# Pressure needed for a target shortest interatomic distance in Pd (diamond)

Target: a shortest interatomic distance of 2.474 Å for Pd (diamond), within 0.004 Å. Setting varied: pressure. Method: PBEsol in the unnamed code. The data set covers -2, -1, 0, 0.3, 0.7, 1.5, 3, 5, 7.5 and 10 GPa and no other settings.

The search begins at 0.7 GPa, with a result of 2.455 Å. The last value was too low. It is known that pressure usually brings the atoms closer together. The next run therefore uses 0 GPa, and the result is 2.462 Å. The last two runs give a linear estimate of about −1.20 GPa. The next run is at −1 GPa, the nearest available setting. It gives 2.472 Å. This matches the target of 2.474 Å within the tolerance. The search stops after three runs.